**Going through crystals that contain gold to match a density**

Let's search 13 crystals that contain gold for one whose density comes to 10.70 g/cm³, within 0.30 g/cm³, calculating one candidate at a time with vdW-DF-C09 in SIESTA.

Already known for each candidate is its mean atomic mass, shown below.

| candidate | structure | mean atomic mass (u) |
|---|---|---|
| Ag2AuCl3 | Cmcm | 86.51 |
| InAg7AuSn | Pm | 118.56 |
| Ag2AuBr3 | Cmcm | 108.74 |
| NiAu2PdSn4 | P-3m1 | 129.24 |
| AuI | P4_2/ncm | 161.94 |
| Ag9Au5 | P3m1 | 139.69 |
| Cu3Au3Sn2 | Pmm2 | 127.37 |
| CdAu3 | Cu3Au type | 175.83 |
| AuCl | P4_2/ncm | 116.21 |
| AuPdSn8 | C222 | 125.31 |
| InAu2Pd | P4/mmm | 153.79 |
| K4AgAuSb2 | C2/m | 88.09 |
| In3Au8Bi | P-6m2 | 177.43 |

Earlier results for crystals that contain gold show that those with a higher mean atomic mass mostly have a higher density, so we use that to choose.

Our first calculation is for InAu2Pd, which comes to 14.70 g/cm³. The result exceeds the target, and the search turns to a lower mean atomic mass. The choice is AuPdSn8, at 125.31 u, which yields 8.39 g/cm³. A linear estimate from the last two results suggests a mean atomic mass of roughly 135.74 u. The nearest remaining candidate is Ag9Au5, with 139.69 u, and it gives 13.61 g/cm³. If the change between the last two results were linear, the target would sit at a mean atomic mass of about 131.67 u. Among those left, NiAu2PdSn4 is closest at 129.24 u. It gives 10.48 g/cm³. So this is the crystal we were looking for.